At which biaxial strain in the (001) plane does MnCoNi6 (P4/mmm) reach a mean nearest-neighbour distance of 2.4489 Å, within 0.0010 Å? We answer this with PBEsol calculations in VASP 6.6.1. Runs can only be done at -1.6, -0.8, 0, +0.8 and +1.6 %.

A first run at −1.6 % returns 2.4257 Å.

So far the result is too low. Given that stretching a crystal usually moves its atoms apart, 0 % is the natural next step, and it gives 2.4483 Å. That is close enough to the target of 2.4489 Å, and the search stops here.